Search among 8 crystals that contain indium for a band gap of 1.408 eV (tolerance 0.100 eV). Each candidate run separately, r2SCAN in VASP. Before the runs, all structures had been relaxed with PBEsol.

Candidates with their known mean atomic mass:

```
candidate    structure  mean atomic mass (u)
Ga2In4As5P        P3m1                 83.69
YSc3In3N7          R3m                 47.59
GaInAs2           Pmmn                 83.60
Ga4InSb3As2      I-4m2                 90.88
Ga2InBi3          P3m1                146.87
InPS4              I-4                 45.67
Al3Ga2InN6        P3m1                 34.94
YAl2InO6            Cm                 35.37
```

Earlier results for crystals that contain indium show that a higher mean atomic mass mostly goes with a smaller band gap. This guides the choice of candidates here. The first candidate, InPS4, gives 2.779 eV. Above target, so higher mean atomic mass next: GaInAs2, mean atomic mass 83.60 u, gives 0.000 eV. To bring the result up, YSc3In3N7 is calculated next, with a lower mean atomic mass of 47.59 u. It gives 1.450 eV. Accepted as the crystal looked for. Total: three runs.